To establish the biaxial strain in its plane that gives WMoS4 (single layer) a mean nearest-neighbour distance of 2.4265 Å (tolerance 0.0006 Å), a series of GFN1-xTB calculations was performed with tblite 0.8.0. Runs are available at -1, -0.5, 0, +0.5 and +1 % and at no other settings.

The first run was performed at 0 % and gave 2.4236 Å. The current result was too low, and given that stretching a crystal usually moves its atoms apart, the appropriate next setting was +0.5 %. This run returned 2.4269 Å. The result is within the tolerance, and no further runs were needed. In total the search took two runs. By interpolation, the precise value of 2.4265 Å corresponds to about +0.439 %.